## Thickness of a film with (10-10) faces as a control parameter for the electron affinity of MgO (wurtzite)

This protocol describes a search for the thickness of a film with (10-10) faces at which the electron affinity of MgO (wurtzite) equals 2.28 eV within 0.01 eV. All runs use HSE06@PBE in GPAW. Structural relaxation was done beforehand, with r2SCAN. Each run must use one of the settings 5.7, 8.6, 11.4 and 14.3 Å. Other settings are not available.

At 5.7 Å, the first calculation gives 2.33 eV. The first run used a setting at one end of the available range, and its result came out too high. Only settings on one side are left to try, so the next run uses 11.4 Å. It gives 2.23 eV.

Since the results at 5.7 Å and 11.4 Å bracket the target, the next run is at 8.6 Å, in between. Result: 2.28 eV. Since this value is within the tolerance, we stop here, after three runs.